### The elastic constant C12 of crystals of space group Fd-3m and the search for a target value

We searched 10 crystals of space group Fd-3m for one with an elastic constant C12 of 130 GPa, within 4 GPa. Each candidate was calculated in turn with SevenNet-l3i5 in SevenNet 0.13.0. The table below lists the mean nearest-neighbour distance of each candidate from earlier calculations.

\begin{tabular}{lr}
\hline
candidate & mean nearest-neighbour distance (Å) \\
\hline
La2Zr2O7 & 2.190 \\
Sr2NF & 2.638 \\
Sc2Sn2O7 & 2.101 \\
Sc2Ti2O7 & 2.000 \\
SnS2 & 2.601 \\
Mn2Sb2O7 & 2.026 \\
La2Mn2O7 & 2.061 \\
Sc2Zr2O7 & 2.129 \\
SnTe2 & 2.986 \\
Sc2Hf2O7 & 2.101 \\
\hline
\end{tabular}

For crystals of space group Fd-3m, earlier results show that the elastic constant C12 is mostly lower where the mean nearest-neighbour distance is larger. The search made use of this.

The first candidate is Sc2Sn2O7. Its elastic constant C12 is 87 GPa. To raise the result, we chose Mn2Sb2O7, whose mean nearest-neighbour distance is smaller (2.026 Å). This gives 152 GPa. A straight line through the last two results puts the target at a mean nearest-neighbour distance of about 2.051 Å. Of the remaining candidates, La2Mn2O7 comes nearest (2.061 Å). It gives 128 GPa. This crystal meets the target of 130 GPa, and the search ends.